# Looking through crystals that contain silicon for a crystal of the right estimated Vickers hardness

The question is which of 9 crystals that contain silicon has an estimated Vickers hardness of 2.53 GPa, within 0.20 GPa. The estimated Vickers hardness is calculated for one candidate at a time with MACE-MPA-0 in MACE. The table below lists the mean nearest-neighbour distance of each candidate, as known from earlier calculations.

```
candidate   structure  mean nearest-neighbour distance (Å)
SiGe2Sn         P-4m2                               2.4881
Si9C              R3m                               2.2336
Si6GeSn         P-42m                               2.4232
Si5Ge4Sn3        P31m                               2.4782
Si2Ge3Sn2C       Pmm2                               2.2446
Si6SnC             Pm                               2.1726
Si9Ge             I-4                               2.3720
SiGeSn2            Pm                               2.5471
SiSn             R-3m                               2.5508
```

Among crystals that contain silicon, the earlier results show a trend: a larger mean nearest-neighbour distance mostly comes with a lower estimated Vickers hardness. This tells us where to look.

First up is Si5Ge4Sn3, and its estimated Vickers hardness is 4.78 GPa.

This is too high. Going to a larger mean nearest-neighbour distance leads to SiSn, at 2.5508 Å, which gives 2.70 GPa.

This crystal matches the target within tolerance, which ends the search.